The question here is which of the 12 crystals of three elements comes to a density of 12.0 g/cm³, to within 0.3 g/cm³. Calculations are done one candidate at a time, with PBEsol in VASP 6.6.1.

Each candidate's mean atomic mass, known in advance, is as follows.

| candidate | mean atomic mass (u) |
|---|---|
| Fe3Co2Pt (Cmmm) | 80 |
| KCuO (I4/mmm) | 40 |
| Na3In3P2 (Pmmm) | 59 |
| Bi4SbAs3 (R3m) | 148 |
| Y3Zn2Tl (P-3m1) | 100 |
| Na3Ag3P2 (Pmmm) | 57 |
| ZrHf3S8 (Pmm2) | 74 |
| CaHgF4 (P4/mmm) | 53 |
| GaIn5As6 (P3m1) | 91 |
| Ag2PtH2 (Immm) | 83 |
| CoNiPd2 (Pmm2) | 83 |
| NbAlO4 (I-4m2) | 31 |

The choice was guided by earlier results for crystals of three elements: where the mean atomic mass is higher, the density is mostly higher as well.

The search begins with Fe3Co2Pt, whose density comes out at 11.4 g/cm³. As the result falls short of the target, the next candidate has a higher mean atomic mass. Ag2PtH2 (83 u) yields 12.1 g/cm³. This crystal is therefore the one sought, and the search ends here.